The aim here is to find the biaxial strain in the (100) plane that gives Rb3NbO8 (I-42m) a volume per atom of 17.40 Å³ within 0.02 Å³. All calculations were done with MACE-MPA-0 in MACE 0.3.16. Only -1.5, -1, -0.5 and 0 % can be used as settings.

Starting at -0.5 %, I obtain 17.61 Å³. The value so far is too high. Since stretching a crystal usually gives it more volume, I moved to -1 %, which gave 17.50 Å³. A linear estimate from the last two points gives about -1.45 %, so I chose the nearest available setting, -1.5 %. This yields 17.39 Å³. This falls within the tolerance, which ends the search after three runs.